For SiGe (wurtzite), where does the electron affinity hit 3.164 eV, to within 0.010 eV, as we vary the thickness of a hydrogen-capped film with (11-20) faces? We find out with r2SCAN in VASP 6.6.1. What we have to work with is a fixed set of settings, namely 5.9, 7.9, 9.9 and 11.9 Å.

First we try 5.9 Å. That gives 2.763 eV.

An extreme setting was tried first, and its value is too low. The search therefore moves to the remaining side, starting with 9.9 Å, which yields 3.134 eV.

That moved the right way but not far enough, so we go further, to 11.9 Å, and get 3.165 eV.

That result is within the tolerance, and the search ends.